To identify which of 12 crystals of space group P3m1 that contain carbon had an elastic constant C11 of 258 GPa within 10 GPa, the candidates were calculated individually with MACE-MPA-0 in MACE. The following table records the volume per atom of the candidates, taken from calculations made earlier.

```
candidate   volume per atom (Å³)
Hf2TiC2N                  11.578
Ta4NbVC2N4                10.744
Zr5NbC3N3                 12.362
Ti2WMoC2                  12.366
TaW2Mo3C6                 10.489
HfSiC2                    13.205
HfNb2CN2                  11.327
Ge5C7                     11.643
Ti5NbC3N3                 10.029
Zr2Nb4C3N3                11.511
V3Ge2Sn2C3                16.463
Hf5NbC3N3                 11.829
```

The choice of candidates was guided by earlier results for crystals of space group P3m1 that contain carbon, in which the elastic constant C11 was mostly lower where the volume per atom was larger.

For Zr2Nb4C3N3, the first candidate, the calculated elastic constant C11 was 513 GPa. To lower the result, a candidate with a larger volume per atom was selected, namely Ti2WMoC2 (12.366 Å³). It gave 449 GPa. As the value exceeded the target, the next candidate was HfSiC2, whose volume per atom was larger at 13.205 Å³. The result was 257 GPa. The crystal was therefore the one sought, and the search concluded.